Aim of this experiment: find the thickness of a film with (10-10) faces that brings the mean nearest-neighbour distance of W2Mo (P-3m1) to 2.456 Å (tolerance 0.008 Å). Method: LDA, as implemented in VASP. Each run must use one of the settings 3.8, 7.7, 11.5 and 15.4 Å. Other settings are not available.

We begin with 15.4 Å, which yields 2.626 Å. The first run used a setting at one end of the available range, and its result came out too high. Only settings on one side are left to try, so the next run uses 7.7 Å. It gives 2.564 Å.

Right direction, not far enough. A run at 3.8 Å gives 2.460 Å. That is close enough to the target, and no further run is needed.